I am looking for the biaxial strain in the (10-10) plane at which the volume per atom of SiC (P6_3mc) comes to 9.84 Å³ (within 0.05 Å³), using PET-MAD-S 1.6 in UPET. My runs are restricted to -3, -1.5, 0, +1.5 and +3 %.

I started at 0 %, which gives 10.35 Å³.
The value so far was too high. Since stretching a crystal usually gives it more volume, I moved to -3 %, on the side this points to, and obtained 9.85 Å³.
This result lies within the tolerance, and I ended the search at this point.